I look for a work function of 3.5 eV, within 0.1 eV, among 12 films with (001) faces. The calculations are done with PBEsol in SIESTA 5.4.2, one crystal at a time.

The table below lists the mean nearest-neighbour distance of every candidate, taken from earlier calculations.

| candidate | crystal structure | film | mean nearest-neighbour distance (Å) |
|---|---|---|---|
| TiSi2(001) | – | 9 Å, Ti at the surface | 2.499 |
| AgAu2Sn(001) | Cmcm | 12.3 Å | 2.915 |
| Sr2CuO4(001) | I4/mmm | 12.2 Å | 2.093 |
| ZrPt(001) | – | 8 Å, Pt at the surface | 2.682 |
| Zr2PtSi(001) | – | 8 Å, Si at the surface | 2.703 |
| Nb3Au2(001) | I4/mmm | 15.1 Å | 2.821 |
| Ti3CN2(001) | I4/mmm | 19.1 Å | 2.093 |
| CuAg(001) | P4/nmm | 7.2 Å | 2.569 |
| Mg3Zn2In(001) | – | 14 Å, In at the surface | 2.764 |
| Ni3Sb4(001) | C2/m | 5.2 Å | 2.567 |
| Fe2NiO3(001) | – | 13 Å, Fe at the surface | 2.058 |
| Ga(001) | Cmce | 11.2 Å | 2.509 |

For films with (001) faces, I know from earlier results that the work function mostly rises with the mean nearest-neighbour distance. Where I need a larger work function, I pick a candidate whose mean nearest-neighbour distance is larger.

For Ga(001), the first candidate, I find 4.1 eV. That is too high, so I turn to a crystal with a smaller mean nearest-neighbour distance: Sr2CuO4(001), at 2.093 Å. It gives 3.6 eV. The crystal I was looking for is Sr2CuO4(001), with 3.6 eV.